**Selecting from films that contain antimony by their ionisation energies**

The search concerns 12 films that contain antimony, and the goal is an ionisation energy of 5.11 eV, within 0.09 eV. With PBE in GPAW 26.7.0, the candidates are calculated one at a time. The structures used here are those obtained from a preceding relaxation with r2SCAN.

The table that follows lists the band gap of each candidate, taken from earlier calculations.

```
candidate        crystal structure                    film  band gap (eV)
AlInSbP(11-20)                 R3m                   8.5 Å          1.150
Al2SbAs(110)                     –  9 Å, As at the surface          0.922
PbSbAsO6(11-20)               P312                   7.8 Å          2.556
Ga3Sb2P(010)                  Imm2                   6.2 Å          0.160
AlSb(110)                        –  9 Å, Sb at the surface          0.808
GaAlSb2(010)                Pmc2_1                   7.5 Å          0.827
Ga3Sb2As(010)                 Imm2                  19.0 Å          0.317
In3SbP2(010)                  Imm2                  12.9 Å          0.473
In2SbP(11-20)                 P3m1                   4.4 Å          1.675
CsSbF6(11-20)                  R-3                   3.8 Å          5.723
InSb(10-10)               wurtzite                  15.9 Å          0.365
KCdSb(100)                  P4/nmm                  19.2 Å          0.297
```

Among films that contain antimony, a larger band gap has mostly gone together with a higher ionisation energy in earlier results, and the search makes use of this. The search starts with PbSbAsO6(11-20). Its ionisation energy is 6.84 eV. Being too high, the value points to a smaller band gap. Accordingly, AlSb(110) (0.808 eV) is calculated next, giving 4.88 eV. A straight line through the last two results puts the target at a band gap of about 1.013 eV. Of the crystals left, Al2SbAs(110) comes nearest, at 0.922 eV, and gives 5.00 eV. Being too low, the value points to a larger band gap. Accordingly, AlInSbP(11-20) (1.150 eV) is calculated next, giving 5.08 eV. Since this falls within the tolerance, the search is complete and this crystal is the answer.